### The pressure that gives Ba2ZrTiO6 (Fm-3m) a chosen band gap

The question here is at which pressure the band gap of Ba2ZrTiO6 (Fm-3m) reaches 2.485 eV, within 0.007 eV. It is answered with PBE calculations in FLEUR. For this question the available runs cover 0, 2.5, 5, 7.5 and 10 GPa only.

The opening run is made at 2.5 GPa and comes out at 2.378 eV. Since the result is too low and one run cannot indicate the direction, 7.5 GPa is tried next, with the result 2.452 eV. A linear estimate from the last two results puts the target near 9.7 GPa, so the next run is at 10 GPa, the closest setting available, and gives 2.486 eV. With this the result falls inside the tolerance, so no further runs are needed.